# Finding the biaxial strain in the (100) plane at which ZrHfS4 (C2/m) reaches a target in-plane stress

The question is at what biaxial strain in the (100) plane the in-plane stress of ZrHfS4 (C2/m) equals 0.8 GPa, give or take 0.2 GPa. Each run is a PBE+D3(BJ) calculation in VASP. Calculations can be done at -1, -0.5, +0.5 and +1 % and at no other setting.

Run one is at -1 % and yields -1.7 GPa. We are too low at the moment. Since more stretching needs more tensile stress, -0.5 % is the sensible next step. It comes out at -0.8 GPa. The linear estimate from the last two runs is about +0.39 %. The closest available setting is +0.5 %, and it gives 0.8 GPa. That is within the tolerance, so the search stops here.